# Crystals that contain indium: a search on band gap

This page tracks a search among 10 crystals that contain indium. The goal is a band gap of 1.681 eV, give or take 0.070 eV. Candidates are calculated one by one with PBE in VASP 6.6.1. Earlier calculations give the volume per atom of each candidate. The table below lists them.

| candidate | structure | volume per atom (Å³) |
|---|---|---|
| AlGaIn2S6 | P-6m2 | 21.45 |
| GaInS3 | R32 | 20.78 |
| AlGa3In3P7 | R3m | 23.20 |
| LaInGe | P-6m2 | 26.58 |
| In4BiAsP2 | R3m | 30.33 |
| NbInO4 | P2_1/c | 11.72 |
| Ga2In3Sb4As | R3m | 32.52 |
| GaIn4Sb5 | R3m | 35.23 |
| MgIn4CdS8 | F-43m | 23.48 |
| ScAlInN3 | P2_1/m | 11.03 |

We pick candidates using earlier results for crystals that contain indium. In that group, a larger volume per atom mostly means a smaller band gap.

The search begins with AlGaIn2S6, which gives 0.180 eV. This is too low. So we pick a crystal with a smaller volume per atom: ScAlInN3, at 11.03 Å³. It gives 1.718 eV. This is the crystal the search was after. It took two runs to find it.